**Strain along [001] under uniaxial stress and the band gap of YTlBr4 (Cmmm)**

The aim is to find the strain along [001] under uniaxial stress at which the band gap of YTlBr4 (Cmmm) reaches 2.832 eV, within 0.005 eV. Calculations with WC in FLEUR are used to answer this. The crystal structures were relaxed beforehand with PBEsol. Runs can be carried out at 0, +0.75, +1.5 and +2.25 %, and at no other settings.

A first calculation is made at 0 % and gives 2.766 eV. Because the opening run at the extreme end of the range already produced a value below the target, the search could move in one direction only. At +0.75 % the result was 2.801 eV. The last two runs, joined by a straight line, point to roughly +1.41 %. Since +1.5 % is the nearest setting available, it is calculated next and gives 2.834 eV. This meets the target: at +1.5 % the value is 2.834 eV, close enough to 2.832 eV, after three runs in total.

In order of execution, the runs are summarized in the table below.

```
strain (%)  band gap (eV)
0                   2.766
0.75                2.801
1.5                 2.834
```